Using PBE in the unnamed code, the longitudinal speed of sound of 12 crystals that contain aluminium is calculated one candidate at a time until one lies within 0.10 km/s of 7.25 km/s. Each candidate's mean atomic mass is known beforehand and is given here.

```
candidate,structure,mean atomic mass (u)
Al3GaCo4,Im-3m,48
Al3GaIn2N6,P3m1,39
Al2Ga4As3P3,Cm,54
Be2AlGa3O8,Pm,27
Ca3Al2GaSb,Imm2,52
YAlIn2N4,Cm,50
Al2SbAs,P3m1,63
AlCo2O4,spinel,30
Y2Al5In,I4/mmm,53
AlGa3In4O12,R3,44
Al3InO6,R3,29
TaAlRu2,P4/mmm,103
```

The choice is guided by earlier results for crystals that contain aluminium, in which a higher mean atomic mass mostly coincides with a lower longitudinal speed of sound.

Starting with Al3GaCo4, the result is 6.77 km/s. Below the target, the search moves to a lower mean atomic mass and takes AlGa3In4O12 (44 u). This gives 6.26 km/s. Against the rule of thumb, the value for AlGa3In4O12 departs from the target. The mean atomic mass is therefore only a partial guide, and the search continues. Being below the target, this calls for a lower mean atomic mass. Be2AlGa3O8, at 27 u, gives 7.38 km/s. A linear estimate from the last two results places the target near a mean atomic mass of 29 u. The closest remaining candidate is Al3InO6, at 29 u, with 8.32 km/s. The result for Al3InO6 moved away from the target, against the rule of thumb, so the mean atomic mass is not all that counts. The search continues. Being above the target, this calls for a higher mean atomic mass. Al3GaIn2N6, at 39 u, gives 7.27 km/s. With a result inside the tolerance, this is the crystal sought, found after five runs.